The task is to find, among 12 crystals of two elements, one with a mean nearest-neighbour distance of 2.55 Å within 0.05 Å. Candidates are calculated one after another using WC in ABINIT 10.8.3.

The mean atomic mass needs no calculation, as it is known for all candidates. It is shown in the table below.

```
candidate          mean atomic mass (u)
Si5Ge (I-4m2)                      35.5
HfN (NiAs type)                    96.2
NbP (zinc blende)                  61.9
SnSe (rock salt)                   98.8
WSi2 (P6/mmm)                      80.0
Li3As (Fm-3m)                      23.9
YMg (CsCl type)                    56.6
B6P (R-3m)                         13.7
YB6 (Pm-3m)                        22.0
ZnS (zinc blende)                  48.7
NaO (P4_2/mnm)                     19.5
Si5Ge (P3m1)                       35.5
```

Among crystals of two elements, a higher mean atomic mass has mostly gone with a larger mean nearest-neighbour distance in earlier results. This helps us decide which candidate to try. The first candidate is YB6, whose mean nearest-neighbour distance comes out at 1.82 Å. The result is below the target, so we move to a crystal with a higher mean atomic mass. We choose NbP (61.9 u), which gives 2.40 Å. The last two results, joined by a straight line, point to a mean atomic mass near 72.2 u. We therefore try WSi2 (80.0 u), the nearest remaining candidate, and obtain 2.52 Å. The target of 2.55 Å is met within the tolerance, so this is the crystal we wanted.